Calculations with MACE-MPA-0 in MACE are used to find the biaxial strain in the (001) plane that brings the mean nearest-neighbour distance of Ti3Al2Cu (P2/m) to 2.739 Å, within 0.002 Å. Calculations can be done at -1, 0, +1 and +2 % and at no other setting.

At 0 %, the first run gives 2.735 Å. With the value too low and the direction unknown after one run, the next run is at +2 %. It yields 2.721 Å. By a linear estimate from the last two runs, the target lies at about −0.6 %. The next run is at −1 %, the nearest available setting, and gives 2.745 Å. The results for the adjacent settings −1 % and 0 % enclose 2.739 Å, yet each lies outside the tolerance. The closest result belongs to 0 % and amounts to 2.735 Å. Joining the two results by a straight line gives an estimate of about −0.4 % for the target.